Our task is to find, among 11 crystals of space group R-3, a crystal whose band gap is 1.96 eV, within 0.10 eV. Each candidate is calculated in turn with WC, using SIESTA 5.4.2. The atomic positions and cell shapes come from an earlier relaxation with PBEsol. Before any calculation, we already know the mean atomic mass of each candidate, as listed below.

| candidate | mean atomic mass (u) |
|---|---|
| ZrMnO3 | 38.8 |
| BaMo6S8 | 64.6 |
| Li16Ta2N8O | 22.3 |
| TaAl10Co | 42.5 |
| Al3GaO6 | 24.7 |
| LiVF3 | 23.0 |
| LiNbS3 | 39.2 |
| Li16Ta2P8O | 27.3 |
| TiZnO3 | 32.2 |
| Li16Ta2As8O | 40.3 |
| ZrCuO3 | 40.6 |

For crystals of space group R-3, earlier results suggest that mean atomic mass and band gap mostly move in opposite directions. A candidate with a higher mean atomic mass is therefore likely to have a smaller band gap, and we choose accordingly.

Our first candidate, ZrCuO3, has a band gap of 0.00 eV. We fall short of the target, so the next candidate is Al3GaO6, with a lower mean atomic mass of 24.7 u. Its result is 4.79 eV. A linear estimate from the last two results points to a mean atomic mass of about 34.1 u. Of those left, TiZnO3 is nearest at 32.2 u. It gives 3.09 eV. Joining the last two results by a straight line, we expect the target at a mean atomic mass near 37.2 u. The closest remaining candidate is ZrMnO3 (38.8 u), which gives 2.00 eV. The search is finished, since this crystal comes close enough to 1.96 eV. It took four runs.